The formation energy of crystals that contain strontium: a search for a target value

Calculations with r2SCAN in the unnamed plane-wave code are used to search 11 crystals that contain strontium. The target is a formation energy of -2.987 eV/atom, with a tolerance of 0.090 eV/atom. One candidate is calculated at a time.

Earlier calculations give the volume per atom for every candidate. The following table lists them.

| candidate | volume per atom (Å³) |
|---|---|
| SrPtTeO6 (P312) | 14.23 |
| Sr2ZrTiO6 (I4/m) | 12.90 |
| Sr3TaGa3Si2O14 (P321) | 13.19 |
| SrTi2PbO6 (Pmm2) | 12.37 |
| Ba2Sr2CaO5 (Cm) | 18.16 |
| Sr2HfTiO6 (Pmm2) | 13.09 |
| SrPdS2O (Cmcm) | 18.72 |
| BaSr2Ca15 (C2/m) | 45.58 |
| SrCoGe2O6 (C2/c) | 12.55 |
| SrCaZrTiO6 (P-42c) | 12.54 |
| Sr4MnCuO6 (C2/m) | 14.64 |

The choice is guided by a trend. For crystals that contain strontium, those with a larger volume per atom mostly show a higher formation energy. A first calculation, for SrCoGe2O6, gives a formation energy of -2.044 eV/atom. This is too high. The next candidate should have a smaller volume per atom. We take SrTi2PbO6, with a volume per atom of 12.37 Å³. It gives -2.999 eV/atom. This is the crystal we were looking for.